The question is at which biaxial strain in the (0001) plane the mean nearest-neighbour distance of Sc2Nb2CN3 (R-3m) reaches 2.2007 Å. A tolerance of 0.0010 Å is allowed. Calculations with PBEsol in Quantum ESPRESSO answer it. The search is limited to the settings -3, -2, -1 and 0 %.

We start at −3 %. The result is 2.1777 Å. The value so far is too low. We know that stretching a crystal usually moves its atoms apart. The next setting is therefore −2 %. It gives 2.1844 Å. Draw a straight line through the last two points. It meets the target near +0.4 %. At 0 %, the closest setting, we get 2.2012 Å. The result is close enough to 2.2007 Å. No further run is needed.